Determination of the biaxial strain in the (100) plane at which NiPtSi2 (Pmc2_1) attains a specified volume per atom

For NiPtSi2 (Pmc2_1), the biaxial strain in the (100) plane is to be found at which the volume per atom equals 13.53 Å³ within 0.02 Å³. Runs are made with PBE in VASP 6.6.1. The available settings are restricted to -2.4, -1.6, -0.8 and 0 %.

At −2.4 %, a value of 13.47 Å³ is obtained.

The current value being too low, the next setting is taken on the side indicated by the fact that stretching a crystal usually gives it more volume. At −0.8 %, 13.67 Å³ is found.

From a straight line through the two latest points, the target is expected at about −1.92 %. A run at −1.6 %, the nearest possible setting, gives 13.57 Å³.

A setting that meets the tolerance is not found. The target, 13.53 Å³, is bracketed by the results for the neighbouring settings −2.4 % and −1.6 %. The closer of these is −1.6 %, which gives 13.57 Å³. An estimate of about −1.92 % for the setting that would reach the target is obtained by linear interpolation.